On the choice of strain along [001] under uniaxial stress that gives K2SiF6 (Fm-3m) a desired volume per atom

Calculations with BLYP in SIESTA 5.4.2 are used to determine the strain along [001] under uniaxial stress at which K2SiF6 (Fm-3m) attains a volume per atom of 14.908 Å³, to within 0.008 Å³. It should be kept in mind that the available settings are restricted to -1.6, -0.8, 0, +0.8 and +1.6 %, and no calculation can be performed between or beyond them.

Starting at 0 %, one obtains 15.012 Å³. It is known that stretching a crystal usually gives it more volume. With the current value too high, this fixes the side on which the search must continue, and the run with -1.6 % returned 14.906 Å³.

That is close enough to 14.908 Å³, so no further run is needed. The setting that gives exactly 14.908 Å³ lies, by interpolation between the runs, at about -1.570 %.